The question addressed here is what biaxial strain in the (001) plane gives PdH12C12N2Cl4 (P-1) a volume per atom of 11.346 Å³, within 0.006 Å³. It is answered by a sequence of r2SCAN+D3(BJ) calculations in the unnamed plane-wave code. Calculations are available only at the following settings: -1, -0.5, 0, +0.5 and +1 %.

At 0 %, the initial calculation yields 11.387 Å³.

So far the result is too high. It is known that stretching a crystal usually gives it more volume. The search therefore moves to −0.5 %, which yields 11.345 Å³.

This lies within the tolerance around the target of 11.346 Å³, and the search ends after two runs.

By interpolation between the results, the setting for exactly 11.346 Å³ is estimated at about −0.488 %.